Which of 12 crystals that contain tellurium has a band gap of 0.200 eV, within 0.030 eV? The band gap is calculated for one candidate at a time, with LDA in Quantum ESPRESSO.

We start from earlier calculations. They give the following formation energy for the candidates.

```
candidate	structure	formation energy (eV/atom)
CaZnHgTe3	P3m1	-0.5531
ZnCd2HgTe4	P-4m2	-0.2785
ZnHg2Te3	I-4m2	-0.1846
Pb4Te3Se	P-43m	-0.0886
Zn3CdTe2S2	P3m1	-0.4873
MoTeSe	P-3m1	-0.4566
Li2Zn3Te4	P-43m	-0.5794
IrTe2	CdI2 type	-0.1894
NaSbTe2	R-3m	-0.4381
ReMoTe2C2	P2/m	0.8580
Cs2Zn3TeN2	P6/mmm	-0.2595
CdHg3Te4	Pm-3m	-0.1176
```

The choice is guided by earlier results. In crystals that contain tellurium, a higher formation energy mostly comes with a smaller band gap.

For NaSbTe2, the first candidate, the calculation gives 0.669 eV. Too high. We move to a higher formation energy and pick Pb4Te3Se (-0.0886 eV/atom). The result is 0.204 eV. The search ends with Pb4Te3Se. Its value of 0.204 eV lies within the tolerance. Total: two runs.